Question: which of 12 crystals that contain gallium has an elastic constant C44 of 20 GPa, within 2 GPa? The elastic constant C44 is calculated for one candidate at a time with PET-OMAD-S in UPET 0.3.1.

Below are the candidates with their formation energy, obtained in earlier calculations.

| candidate | structure | formation energy (eV/atom) |
|---|---|---|
| CaGa2P2 | P6_3/mmc | −0.694 |
| Ga2InSb3 | P3m1 | −0.091 |
| Al3Ga2As5 | R3m | −0.382 |
| SrGa2P2 | P6_3/mmc | −0.673 |
| TaGaC2 | P6_3mc | 0.320 |
| YSc2Ga2N5 | R3m | −1.220 |
| AlGa4P5 | I-4 | −0.434 |
| Al2GaIn3Sb6 | P3m1 | −0.081 |
| GaCd3N | Pm-3m | 0.451 |
| Al2GaInBN5 | R3m | −0.682 |
| NbGaGeC | R3m | 0.285 |
| Sc2AlGa | P4/mmm | −0.547 |

Within crystals that contain gallium, the formation energy and the elastic constant C44 have tended to move in opposite directions: those with a higher formation energy mostly have a lower elastic constant C44. This informs the choice.

First up is Al2GaInBN5, at 65 GPa. Next, NbGaGeC, picked for its higher formation energy of 0.285 eV/atom because the last value was too high. It returns 6 GPa. From the last two results, a linear estimate calls for a formation energy of roughly 0.056 eV/atom. Next is Al2GaIn3Sb6, with −0.081 eV/atom, returning 20 GPa. Since this crystal fits, the search stops after three runs.